## Screening crystals that contain bismuth for a target maximum zone-centre phonon frequency without LO shift

Target: a maximum zone-centre phonon frequency without LO shift of 138.1 cm⁻¹, within 8.0 cm⁻¹, among 10 crystals that contain bismuth. Candidates are calculated sequentially with PBE+D3(BJ) in the unnamed code.

The candidates, with their known values of mean atomic mass, are as follows.

```
candidate  structure  mean atomic mass (u)
Bi3SbS6         R-3m                 94.11
BiSbS2I2      Pmn2_1                108.11
Bi3SbTe6        R-3m                151.43
Bi2SCl2O       P-4m2                 89.49
Bi4Te3S3        P2/m                131.49
BiSbTe3          R3m                142.71
VBiC2         P6_3mc                 70.99
Bi3SbSe6        R-3m                122.25
BiPTe2          P3m1                123.79
Bi2Te3          R-3m                160.15
```

Among crystals that contain bismuth, a higher mean atomic mass has mostly gone with a lower maximum zone-centre phonon frequency without LO shift in earlier results. The search uses this to decide which candidate to try.

The search starts with BiPTe2. Its maximum zone-centre phonon frequency without LO shift comes out at 254.3 cm⁻¹. Too high. The next choice is BiSbTe3, whose mean atomic mass of 142.71 u is higher, and it yields 158.3 cm⁻¹. Drawing a straight line through the two most recent results points to a mean atomic mass near 146.69 u. We therefore try Bi3SbTe6 (151.43 u) and obtain 149.8 cm⁻¹. The result lies above the target. We therefore move to a higher mean atomic mass and try Bi2Te3 (160.15 u), which gives 140.6 cm⁻¹. The value is close enough to 138.1 cm⁻¹, so this is the crystal required.